Here the task is to tune the share of Co replaced by Ni until the Debye temperature of Co4Rh (Immm) is 463.72 K, within 1.00 K. The runs are done with MACE-MPA-0 in MACE 0.3.16. The available runs cover 25, 50, 75 and 100 %, and no other settings.

At 75 %, the first calculation gives 478.18 K. This value is above the target. With only one point, the direction is not yet clear, so we try 25 % next and get 484.05 K. This step took us further from the target, so we go to the other side, to 100 %, and get 464.14 K. This is within the tolerance, so the search ends here.